Shear strain between [110] and [001] needed to reach a target band gap in In2CdSe4 (P-42m)

The task is to find the shear strain between [110] and [001] at which In2CdSe4 (P-42m) has a band gap of 0.68 eV, to within 0.01 eV. The calculations use PBEsol in Quantum ESPRESSO. The data set covers the settings 0, +2.25, +4.5 and +6.75 % and no others.

We begin at 0 %, where the calculation gives 0.85 eV. The search began at one boundary of the settings, where the value proved too high. Moving to the only side left, it tries +2.25 % and finds 0.82 eV. The value came closer to the target but did not reach it, so the next run is at +6.75 %, further along. The result is 0.68 eV. The value is within the tolerance, which completes the search after three runs.